A Young's modulus of 409 GPa, within 10 GPa, was sought among 11 crystals of space group R3m by calculating one candidate at a time with PET-OMat-S in UPET 0.3.1.

Earlier calculations have provided the volume per atom for each candidate. These values are given below.

<table>
<tr><th>candidate</th><th>volume per atom (Å³)</th></tr>
<tr><td>Al2SbAs</td><td>26.8</td></tr>
<tr><td>Si7GeC8</td><td>10.7</td></tr>
<tr><td>TiCoNiSi3</td><td>13.8</td></tr>
<tr><td>CoCu4AgSn2</td><td>15.0</td></tr>
<tr><td>Li3Hf2Ir3B</td><td>13.9</td></tr>
<tr><td>Hf2Nb2RuN5</td><td>11.0</td></tr>
<tr><td>InAuTeSe</td><td>32.1</td></tr>
<tr><td>Si2Ge5C3</td><td>15.4</td></tr>
<tr><td>Mg4Cd4Se3S5</td><td>26.0</td></tr>
<tr><td>CdZnS2</td><td>23.1</td></tr>
<tr><td>NbInCS</td><td>17.8</td></tr>
</table>

For crystals of space group R3m, earlier results indicate that the Young's modulus is mostly lower where the volume per atom is larger. This was taken into account when the candidates were chosen.

The first candidate is NbInCS, whose Young's modulus was calculated as 107 GPa. Too low a result led to the choice of a crystal with a smaller volume per atom, namely Hf2Nb2RuN5 (11.0 Å³), which yielded 292 GPa. A crystal with a smaller volume per atom was needed after this low value, and Si7GeC8, at 10.7 Å³, was calculated, giving 411 GPa. This crystal was therefore identified as the one sought, after three runs.